**Finding the biaxial strain in the (11-20) plane that gives InCuO2 (R-3m) a chosen band gap**

For InCuO2 (R-3m), we look for the biaxial strain in the (11-20) plane that gives a band gap of 1.562 eV within 0.010 eV. The band gap is calculated with HSEsol, using the unnamed code. Before these calculations, the structures had been relaxed with PBEsol, which is a different method. The available settings are 0, +0.75, +1.5 and +2.25 %. Values between them cannot be run.

The first setting tried is +2.25 %, which gives 1.419 eV.

The result of the first run, made at the edge of the range of settings, was below the target. This leaves settings on one side only. Of these, +1.5 % is run next, with the result 1.503 eV.

A straight line through the last two runs reaches the target at about +0.97 %. The nearest available setting is +0.75 %, and it gives 1.562 eV.

This is within the tolerance, so the search ends.